The objective is to find, among 14 films that contain selenium, a crystal whose ionisation energy is 6.043 eV within 0.070 eV. Each candidate is calculated separately with PBE in VASP. Earlier calculations provide the mean nearest-neighbour distance for each candidate. These values are given in the following table.

```
candidate	crystal structure	film	mean nearest-neighbour distance (Å)
Mg2SeS(11-20)	P3m1	10.3 Å	2.4639
Mg3Te2Se(10-10)	P6_3mc	11.7 Å	2.6641
Pb3SeS2(110)	I4/mmm	6.1 Å	2.7584
Mg3Zn3Se5S(010)	Cm	6.2 Å	2.4412
MgZn4SeS4(11-20)	R3m	7.8 Å	2.3265
Mg5Se2S3(11-20)	R3m	6.2 Å	2.4325
Zn3Cd2Te3Se2(11-20)	R3m	4.4 Å	2.5477
Hg3TeSe2(010)	Imm2	6.8 Å	2.6897
MgHg2Te2Se(100)	I-4m2	9.2 Å	2.7310
CsRbAu2Se2(010)	Amm2	10.8 Å	2.8158
NaSbSeS(11-20)	R3m	4.1 Å	2.5551
Cd2SeS(100)	Pmn2_1	4.3 Å	2.5193
Mg4CdSe5(11-20)	R3m	4.3 Å	2.5223
Zn2SeS(10-10)	P6_3mc	10.3 Å	2.3365
```

For films that contain selenium, earlier results indicate that the ionisation energy is mostly lower where the mean nearest-neighbour distance is larger. This trend is used to select the next candidate. A first calculation, for MgHg2Te2Se(100), gives 5.326 eV. To raise the result, the next crystal has a smaller mean nearest-neighbour distance: Zn3Cd2Te3Se2(11-20), at 2.5477 Å. Its calculation gives 5.584 eV. Since the result falls short of the target, the next candidate should have a smaller mean nearest-neighbour distance. This is Mg5Se2S3(11-20) (2.4325 Å), which gives 6.018 eV. This crystal matches the target of 6.043 eV within the tolerance. The search ends after three runs.